Finding the pressure at which Cd3Te2Se (P3m1) reaches a target minimum direct gap

At what pressure does Cd3Te2Se (P3m1) reach a minimum direct gap of 0.303 eV, within 0.006 eV? Calculations with LDA in VASP can answer that, as follows. Only the following settings can be run: 0, 1.5, 3, 4.5 and 6 GPa.

I started at 0 GPa, which gives 0.183 eV. At an end of the range, the first value was too low. There is nothing further out to try, so the search steps inward to 1.5 GPa, where the value is 0.222 eV. From a straight line through the two most recent results, the target should be at about 4.6 GPa. The run at 4.5 GPa, as close as possible to that, gives 0.281 eV. Drawing a straight line through the last two points puts the target near 5.6 GPa. I used 6 GPa, the closest available setting, and got 0.303 eV. That counts as a match for the target, and the search is finished after four runs.